## A target band gap among crystals of two elements

Which of 12 crystals of two elements has a band gap of 1.909 eV, within 0.200 eV? The band gap is calculated with rSCAN in Quantum ESPRESSO 7.5, one candidate at a time. All geometries come from an earlier relaxation with PBE.

Each candidate's mean atomic mass, known beforehand, is given below.

\begin{tabular}{lrr}
\hline
candidate & structure & mean atomic mass (u) \\
\hline
AgCl & wurtzite & 71.7 \\
Co2Ir & Immm & 103.4 \\
Ni2Pt & Immm & 104.2 \\
NaF & rock salt & 21.0 \\
Si3P4 & P6\_3/m & 29.7 \\
NiPd & CsCl type & 82.6 \\
CdS & NiAs type & 72.2 \\
WMo & Cmmm & 139.9 \\
SiO2 & Pna2\_1 & 20.0 \\
SiC & P3m1 & 20.0 \\
La2O3 & P-3m1 & 65.2 \\
TiPt3 & Cu3Au type & 158.3 \\
\hline
\end{tabular}

For crystals of two elements, earlier results link a higher mean atomic mass to a smaller band gap in most cases, which helps pick the next candidate.

NaF comes first. Its band gap is 6.909 eV. Above the target. Ni2Pt has a higher mean atomic mass, 104.2 u, and gives 0.000 eV. Linear estimate: a mean atomic mass of about 81.2 u. Nearest remaining candidate: NiPd, at 82.6 u. Result: 0.000 eV. Too low. Next comes Si3P4, with a lower mean atomic mass of 29.7 u. Result: 0.146 eV. The search ends here without a match. Going by the results so far and the search rule, the wanted crystal should have a mean atomic mass between 21.0 u and 29.7 u. None of the untried candidates falls in that range. The closest result was that of Si3P4, at 0.146 eV.